We have 10 crystals that contain antimony. We want one with a mean nearest-neighbour distance of 1.932 Å, give or take 0.030 Å. Each candidate is calculated separately with CHGNet 0.3.0 in the chgnet package.

For each candidate, the mean atomic mass is already known. Here it is:

```
candidate      structure  mean atomic mass (u)
BaSb2O6            P-31m                  53.0
Ga3Sb2As            P3m1                  87.9
CsSb2Se6           Fd-3m                  94.5
Mg3WPb3Sb2O14       P321                  58.5
Al5In3Sb8             Cm                  90.8
Al2Ga2Sb3As          R3m                  79.2
In2SbAs             P3m1                 106.6
AlSbO4           P-42_1m                  35.5
Ga4SbAs3            Pmm2                  78.2
In7Ni4Sb             R3m                  96.7
```

Here is a rule of thumb for crystals that contain antimony. When the mean atomic mass is higher, the mean nearest-neighbour distance is mostly larger, too. Earlier results support this, and we use it to choose.

The first candidate is In7Ni4Sb. Its mean nearest-neighbour distance comes out at 2.653 Å. The value is above the target. Next comes a crystal with a lower mean atomic mass: BaSb2O6, at 53.0 u. Its result is 2.103 Å. A linear estimate from the last two points says the mean atomic mass should be about 39.4 u. The closest remaining candidate is AlSbO4, with 35.5 u. Its result is 1.912 Å. That result falls inside the tolerance. The search ends here with this crystal, after three runs.